Here I determine the thickness of a film with (111) faces at which NiSi2 (fluorite) reaches a work function of 4.548 eV, within 0.001 eV, by calculation with PBEsol in VASP 6.6.1. The settings available to me are 6.2, 9.3, 12.4 and 15.6 Å, and nothing in between.

I start at 6.2 Å, which gives 4.545 eV.

I began with the setting at the end of the range. The value there is too low, so the remaining candidates all lie on one side, and I continue with 12.4 Å, which gives 4.608 eV.

Since the results at 6.2 Å and 12.4 Å bracket the target, I run next at 9.3 Å, between the two, and get 4.548 eV.

That is close enough to the target of 4.548 eV, and I stop.